Among 10 crystals that contain germanium, we want one whose band gap is 2.177 eV, within 0.090 eV. The band gap is calculated for each candidate in turn, with PBEsol in VASP 6.6.1. Here is the formation energy of each candidate, taken from earlier calculations:

| candidate | structure | formation energy (eV/atom) |
|---|---|---|
| GeSnTeSe | Amm2 | -0.2396 |
| Li2GeS3 | Cmc2_1 | -0.9102 |
| Hf2TiGeO8 | P2/m | -3.0027 |
| MoGeC2 | P3m1 | 0.5168 |
| Ag2HgGeTe3Se | Aem2 | -0.0812 |
| ZnGa2GeO6 | I4/m | -1.2797 |
| LaGe2 | I4/mmm | -0.4572 |
| Ru3WGe4 | R3 | -0.1869 |
| Zr3Ge3N8 | R3 | -0.7506 |
| HfSi2GeO8 | P-1 | -2.6677 |

Earlier work on crystals that contain germanium gives a useful rule of thumb: higher formation energy, mostly smaller band gap. That is what steers the next pick. First up is Li2GeS3, with a band gap of 2.346 eV. That is too high, so we move to a crystal with a higher formation energy: Zr3Ge3N8, at -0.7506 eV/atom. It gives 2.216 eV. That matches the target of 2.177 eV, and the search ends with this crystal.